Tuning the volume per atom of Cs2AgSbI6 (P4/mmm) by biaxial strain in the (100) plane

Target: a volume per atom of 43.29 Å³ for Cs2AgSbI6 (P4/mmm), within 0.10 Å³. Parameter: biaxial strain in the (100) plane. Method: PBEsol in VASP 6.6.1. Runs are limited to 0, +1.2, +2.4 and +3.6 %.

Run 1 at 0 % gives 41.83 Å³. The current result is too low. Since stretching a crystal usually gives it more volume, the next run uses +1.2 %, on the side this indicates. It gives 42.54 Å³. A linear estimate from the last two points puts the target near +2.5 %. The run at +2.4 %, the closest available setting, gives 43.31 Å³. This is within the tolerance, and the search ends.